### Adjusting the share of Y replaced by La to obtain a target density for Y3ScO6 (R3)

The aim was to find the share of Y replaced by La at which the density of Y3ScO6 (R3) reached 5.07 g/cm³ within 0.09 g/cm³. This was determined from SevenNet-l3i5+D3(BJ) calculations in SevenNet. The grid of settings comprised 0, 33.3, 66.7 and 100 % only.

The first run, at 0 %, gave 4.89 g/cm³. A value that was too low came from the first run, which used an extreme setting. The remaining settings all lay on one side, so 66.7 % was taken next, with a result of 5.78 g/cm³. The runs at 0 % and 66.7 % lay on either side of the target. The next calculation, at 33.3 %, gave 5.33 g/cm³. Between 0 % and 33.3 %, two adjacent settings, the results enclosed the target of 5.07 g/cm³, but neither came within the tolerance. The closer of the two was 0 %, which gave 4.89 g/cm³. By linear interpolation, the target would be reached at about 14 %.

For reference, the runs were collected in the table below, arranged in the sequence in which they were made.

| share replaced (%) | density (g/cm³) |
|---|---|
| 0 | 4.89 |
| 66.7 | 5.78 |
| 33.3 | 5.33 |